The task is to find which of 13 crystals that contain gallium has an effective electron mass of 0.13 mₑ, give or take 0.02 mₑ. Each candidate is calculated in turn with LDA, using VASP 6.6.1. The atomic positions and cell shapes come from an earlier relaxation with PBE, a different method from the one used for the values themselves. The table below gives the band gap for each candidate, taken from earlier calculations.

| candidate | structure | band gap (eV) |
|---|---|---|
| ScGaAs2 | R3m | 0.59 |
| Al3GaIn2P6 | P3m1 | 0.97 |
| AlGaSeO6 | P-42_1m | 0.44 |
| AlGaWO6 | P-42_1m | 1.21 |
| Ga2SiO5 | Pnma | 3.06 |
| AlGa4In3O12 | R3 | 1.82 |
| Al3GaIn2N6 | P3m1 | 1.01 |
| Al3Ga4InO12 | R3 | 2.97 |
| ScGaSi2O7 | C2 | 3.88 |
| LiGaAsI | R3m | 0.56 |
| AlGa2In2P5 | R3m | 0.71 |
| Al2Ga2InAs5 | Cm | 0.36 |
| Al3GaO6 | Cm | 3.44 |

In earlier results for crystals that contain gallium, the band gap and the effective electron mass have mostly risen together, so that a larger band gap meant a larger effective electron mass. The search follows this trend.

We start with Al3GaIn2N6. Its effective electron mass is 0.17 mₑ. The last result lies above the target, which calls for a smaller band gap. The candidate AlGa2In2P5, at 0.71 eV, yields 0.08 mₑ. Joining the last two results with a straight line points to a band gap near 0.88 eV. The closest remaining candidate is Al3GaIn2P6, at 0.97 eV, which yields 0.14 mₑ. This is close enough to the target of 0.13 mₑ, so this crystal is the one the search was looking for, found after three runs.